Using VASP with SCAN, runs at several settings were made to find the pressure at which the minimum direct gap of H3C3S (P2_1/c) is 1.431 eV, within 0.030 eV. These calculations start from crystal structures which had been relaxed with r2SCAN+D3(BJ) beforehand. Only the settings 0, 2, 4, 6 and 8 GPa were available for the runs.

Starting at 0 GPa, the calculation returns 1.686 eV. Run one used an end setting and came out too high. That leaves settings on one side only. Next is 4 GPa, which gives 1.252 eV. From a linear estimate based on the last two runs, the target should be reached at about 2.4 GPa. Running at the nearest available setting, 2 GPa, gives 1.429 eV. As this falls within the allowed deviation from 1.431 eV, the search stopped here, having taken three runs in total.